Setting the pressure of Ag (fcc) by volume per atom

The aim here is to find the volume per atom at which Ag (fcc) has a pressure of 5.5 GPa, give or take 1.0 GPa. Each run uses r2SCAN+D4 in the unnamed plane-wave code. The available settings are limited to 16.025, 16.707, 17.014 and 17.389 Å³.

At 17.014 Å³, the first result is 0.0 GPa. 16.025 Å³ comes next, because the value is too low and a smaller volume means a higher pressure. This run gives 7.5 GPa. The target lies between the results at 16.025 Å³ and 17.014 Å³, so the next run is at 16.707 Å³, between the two. It gives 1.9 GPa. Between 16.025 Å³ and 16.707 Å³, two adjacent settings, the result passes 5.5 GPa, yet neither one lands within tolerance. The nearest is 16.025 Å³, giving 7.5 GPa. A linear estimate places the crossing near 16.27 Å³.